The aim was to find the biaxial strain in the (001) plane for which the c-axis Drude plasma energy of Nb (bcc) equals 9.20 eV to within 0.01 eV. To this end, r2SCAN calculations were run with the unnamed plane-wave code. For this search, computations are limited to the settings -3, -1.5, +1.5 and +3 %.

The starting point was +3 %, for which 9.35 eV was found. A value above the target was obtained in the first run, which used a setting at one end of the range. The search is therefore continued on the one remaining side, with −1.5 %. The result is 9.20 eV. The target of 9.20 eV is thus met within the tolerance, and the search is ended after two runs.